## Finding the biaxial strain in the (001) plane that gives SrRuO3 (I4/mcm) a chosen density

For SrRuO3 (I4/mcm), we look for the biaxial strain in the (001) plane at which the density comes to 6.38 g/cm³, within 0.01 g/cm³. Each run is a calculation with PET-OMat-S in UPET 0.3.1. Calculations are available only at the following settings: -0.8, 0, +0.8 and +1.6 %.

Our starting point is 0 %, which gives 6.33 g/cm³.

The value so far is too low. Since stretching a crystal usually lowers its density, the next setting should lie on the side this indicates, so we try −0.8 %. It gives 6.39 g/cm³. This is within the tolerance of the target, so the search ends here.